Calculations with CHGNet 0.3.0 in the chgnet package are used to determine the strain along [010] under uniaxial stress at which the transverse strain of GdY3Cu2O8 (Amm2) equals 0.53 %, within 0.05 %. Calculations are available only at the following settings: -2, -1, +1 and +2 %.

The search starts at +2 %, with a result of −0.45 %. It is known that a crystal that is stretched in one direction usually shrinks across it. As the value was too low, the search moved to +1 %, and the result was −0.24 %. A straight line through the last two runs reaches the target at about −2.7 %. The nearest available setting is −2 %, which gives 0.54 %. The result agrees with the target of 0.53 % within the tolerance, so no further runs were made.